Crystals that contain sulfur: locating a crystal with a chosen maximum zone-centre phonon frequency without LO shift

This search covers 13 crystals that contain sulfur. We seek a maximum zone-centre phonon frequency without LO shift of 361.56 cm⁻¹ within 20.00 cm⁻¹. Each candidate is calculated in turn with PBEsol in VASP. Earlier calculations give the mean nearest-neighbour distance of each candidate:

| candidate | structure | mean nearest-neighbour distance (Å) |
|---|---|---|
| LaYAl2S6 | R32 | 2.45 |
| MgZn3S4 | I-42m | 2.34 |
| CdSn4S5 | I-4m2 | 2.69 |
| Al2CS | I-42d | 2.06 |
| Na2SnAs2S6 | P-3 | 2.43 |
| SiS2 | rutile | 2.23 |
| HgS | rock salt | 2.73 |
| Hg4TeSe2S | P4/mmm | 2.73 |
| Be4CdSe3S2 | I-4m2 | 2.21 |
| Au8SO3 | P-42m | 2.05 |
| MnCdS2 | R3m | 2.42 |
| GeSO3 | P2_1/m | 1.65 |
| LiAuS2 | Pnnm | 2.44 |

Among crystals that contain sulfur, those with a larger mean nearest-neighbour distance mostly have a lower maximum zone-centre phonon frequency without LO shift, according to earlier results. The search uses this trend.

1. We start with SiS2. It gives 519.60 cm⁻¹.
2. This is too high, so a crystal with a larger mean nearest-neighbour distance is next: LiAuS2, with 2.44 Å. It gives 330.59 cm⁻¹.
3. A straight line through the last two results puts the target at a mean nearest-neighbour distance of about 2.41 Å. Of the remaining candidates, MnCdS2 comes nearest, at 2.42 Å. It gives 305.30 cm⁻¹.
4. The value for MnCdS2 moved away from the target. Thus mean nearest-neighbour distance is not the only factor. We go on. Since the value is too low, we try MgZn3S4. Its mean nearest-neighbour distance of 2.34 Å is smaller. The result is 366.58 cm⁻¹.

The result is close enough to 361.56 cm⁻¹, so this is the crystal looked for.